Density of ZrPtSi (half-Heusler) against biaxial strain in the (001) plane, aiming for a target value

The question is at what biaxial strain in the (001) plane the density of ZrPtSi (half-Heusler) reaches 9.122 g/cm³, to within 0.006 g/cm³. It is answered by calculations with PBE in GPAW. We can run at -1.5, -1, -0.5 and 0 % and at no other settings.

A first calculation at -1 % comes out at 9.162 g/cm³.

Because stretching a crystal usually lowers its density, and the current value is too high, -0.5 % is the setting to try next. It gives 9.123 g/cm³. That is within the tolerance of the target, so the search stops here after two runs.